## Locating, among crystals of four elements, a crystal of given Debye temperature

Which of 16 crystals of four elements reaches a Debye temperature of 276.49 K, within 10.00 K? To answer this, I computed the Debye temperature of one candidate at a time with MACE-MPA-0+D3(BJ) in MACE. The table below gives the known mean atomic mass of every candidate.

| candidate | structure | mean atomic mass (u) |
|---|---|---|
| MgZn3CdS5 | R3m | 49.32 |
| ZrHfGe2O8 | I-4 | 45.25 |
| SrMgFeH6 | F-43m | 19.31 |
| ZrHfGe2O8 | I-4m2 | 45.25 |
| ScIn2Cu3O6 | C2/m | 46.77 |
| LuYAl2O6 | P-3m1 | 41.38 |
| BaSrTeO | P4/mmm | 92.14 |
| Ba5CaSb2N2 | I4/mmm | 99.83 |
| CdGe2SnO7 | C2 | 44.40 |
| La2TiPbO6 | R-3 | 62.89 |
| NaLiTa2O6 | R3 | 48.78 |
| In2CdSeS3 | P1 | 73.89 |
| Ca6SiGeO2 | Fm-3m | 37.32 |
| ScTa2InO8 | P2 | 54.14 |
| Al2GaInSb4 | P-4m2 | 90.69 |
| LaTaPb2O6 | C2/m | 83.03 |

Within crystals of four elements, earlier calculations show that the Debye temperature mostly moves against the mean atomic mass, such that a higher mean atomic mass means a lower Debye temperature. The search followed this trend.

I began with NaLiTa2O6 and found a Debye temperature of 489.24 K. With the result too high, I selected Al2GaInSb4, which has a higher mean atomic mass of 90.69 u. It yielded 230.41 K. A straight line through the last two results puts the target at a mean atomic mass of about 83.23 u. Of the remaining candidates, LaTaPb2O6 comes closest, at 83.03 u, and it gave 275.59 K. The crystal thus meets the criterion, and the search was complete after three runs.